# Finding the biaxial strain in the (001) plane at which Ba2TiSnO6 (Fm-3m) reaches a target band gap

At what biaxial strain in the (001) plane does Ba2TiSnO6 (Fm-3m) reach a band gap of 2.27 eV, within 0.01 eV? Calculations with PBE in SIESTA can answer that, as follows. Of all the settings one might want, only -0.8, 0, +0.8 and +1.6 % can actually be computed.

I started at −0.8 %, which gives 2.45 eV.

The first run used a setting at one end of the range, and its value came out too high. That leaves only the settings on one side, so the next run uses +0.8 %. It gives 2.27 eV. This result is close enough to 2.27 eV, and the search ends after two runs.